Here the search is over 13 crystals that contain niobium for a formation energy of −1.448 eV/atom, allowing 0.080 eV/atom. The calculations are done one at a time with PBEsol in the unnamed code. Here is the mean atomic mass of every candidate, which is already available.

```
candidate  structure  mean atomic mass (u)
Ti2TaNbN4       Cmmm                 53.20
Na2TaNbO6        R-3                 41.58
Nb3In         P4/mmm                 98.38
NbSbO4          Cmmm                 46.44
TiTaNb2C2       P3m1                 73.11
TiNbCN          Pmm2                 41.70
Nb3V3CoRh         R3                 74.17
Ti2NbCN2      I4/mmm                 38.11
NbAl5           R-3c                 37.97
NbWC2           Imm2                 75.19
Nb8Au         I4/mmm                104.47
NbMoN           P3m1                 67.62
Nb5Co4W       P4/mmm                 88.41
```

Among crystals that contain niobium, the earlier results show a trend: a higher mean atomic mass mostly comes with a higher formation energy. This tells us where to look.

1. For the first calculation I took Nb3V3CoRh. The result is −0.180 eV/atom.
2. The value is above the target. A crystal with a lower mean atomic mass is needed, so I took Ti2NbCN2 (mean atomic mass of 38.11 u), and it gives −1.447 eV/atom.

So this is the one, and the search ends after two runs.